Among 13 crystals that contain rhodium, we seek one with a maximum zone-centre phonon frequency without LO shift of 219.0 cm⁻¹ within 7.0 cm⁻¹. The maximum zone-centre phonon frequency without LO shift is calculated for one candidate at a time with r2SCAN in the unnamed plane-wave code. Earlier calculations provide the mean nearest-neighbour distance for every candidate, as summarised in the following table.

```
candidate           mean nearest-neighbour distance (Å)
MnCoRhGe (F-43m)                                   2.55
PtRh2 (Immm)                                       2.71
TiRh3 (Cu3Au type)                                 2.70
Al2CuRh (P4/mmm)                                   2.57
ErRh3C (Pm-3m)                                     2.24
HfRh3 (Cu3Au type)                                 2.77
RhSb3 (Im-3)                                       2.63
NbRhIr2 (P4/mmm)                                   2.75
PtRhIr2 (I4/mmm)                                   2.72
RhRu3 (P-6m2)                                      2.63
TiMnRhGe (F-43m)                                   2.57
Rh2O3 (R-3c)                                       2.03
Al3NiPtRh (P4mm)                                   2.54
```

For crystals that contain rhodium, prior data suggest that the mean nearest-neighbour distance and the maximum zone-centre phonon frequency without LO shift move in opposite directions: a larger mean nearest-neighbour distance mostly coincides with a lower maximum zone-centre phonon frequency without LO shift. This relation is used to guide the search.

For the first candidate, Al3NiPtRh, the calculation yields 375.9 cm⁻¹.

With the result too high, HfRh3 is selected for its larger mean nearest-neighbour distance (2.77 Å). Its calculated value is 207.8 cm⁻¹.

A linear estimate from the two most recent results suggests a mean nearest-neighbour distance of approximately 2.75 Å. The nearest remaining candidate is NbRhIr2, with 2.75 Å, which yields 205.3 cm⁻¹.

Contrary to the rule of thumb, NbRhIr2 moved the result away from the target. Evidently the mean nearest-neighbour distance does not account for everything, and the search goes on. With the result too low, PtRhIr2 is selected for its smaller mean nearest-neighbour distance (2.72 Å). Its calculated value is 203.1 cm⁻¹.

For PtRhIr2, the value departed from the target against expectation, so the mean nearest-neighbour distance alone does not determine the outcome. The search proceeds nonetheless. With the result too low, TiRh3 is selected for its smaller mean nearest-neighbour distance (2.70 Å). Its calculated value is 220.9 cm⁻¹.

Its result meets the target of 219.0 cm⁻¹, so this is the crystal that was looked for.